The aim is to find the pressure at which GaFe2 (P6/mmm) has a maximum atomic spin moment of 1.822 μB, to within 0.010 μB. Calculations use PBEsol in SIESTA. Only the settings 0, 3, 6, 9 and 12 GPa can be used.

First run: 0 GPa, giving 1.971 μB. The first run was at an end of the available range, and the result came out too high. This leaves settings on one side only. The next choice is 3 GPa, which gives 1.919 μB. A linear estimate from the last two runs puts the target near 8.6 GPa. We run at 9 GPa, the closest setting, and get 1.821 μB. This value is within the tolerance of the target. The search took three runs in total.